Calculations with HSEsol in VASP were run on one candidate at a time to find which of 13 crystals that contain rubidium had a band gap of 4.295 eV, within 0.200 eV. Structural relaxation had been done earlier with PBE, and those structures were used as input. Values of mean atomic mass, available in advance for all candidates, are listed here.

```json
[
  {"candidate": "Rb2SnI3Br3 (Fmm2)", "mean atomic mass (u)": 101.12},
  {"candidate": "Rb2TiCl6 (Fm-3m)", "mean atomic mass (u)": 47.94},
  {"candidate": "Rb4Br3Cl (Pm-3m)", "mean atomic mass (u)": 77.13},
  {"candidate": "Rb2SnI4Br2 (Imm2)", "mean atomic mass (u)": 106.34},
  {"candidate": "RbKLa2Te4 (C2/m)", "mean atomic mass (u)": 114.10},
  {"candidate": "RbCl (rock salt)", "mean atomic mass (u)": 60.46},
  {"candidate": "Rb2TiF6 (P-3m1)", "mean atomic mass (u)": 36.98},
  {"candidate": "Rb2HfCl6 (Fm-3m)", "mean atomic mass (u)": 62.46},
  {"candidate": "Rb2LiFeF6 (P-3m1)", "mean atomic mass (u)": 34.77},
  {"candidate": "CsRbHf2Cu2N4 (I-42m)", "mean atomic mass (u)": 75.85},
  {"candidate": "Rb2InAuBr6 (Fm-3m)", "mean atomic mass (u)": 96.22},
  {"candidate": "RbBa4Sb3O (I4/mcm)", "mean atomic mass (u)": 112.90},
  {"candidate": "RbI (CsCl type)", "mean atomic mass (u)": 106.18}
]
```

In earlier results for crystals that contain rubidium, a smaller band gap was mostly found where the mean atomic mass was higher. This trend guided the search. The first calculation, for RbCl, gave 6.022 eV. The result was above the target, so the next candidate had a higher mean atomic mass. This was Rb4Br3Cl (77.13 u), which gave 5.384 eV. The last two results, joined by a straight line, suggested a mean atomic mass of about 105.58 u. The next run was therefore for RbI, at 106.18 u, and gave 4.200 eV. This crystal was within the tolerance of the target, and the search ended after three runs.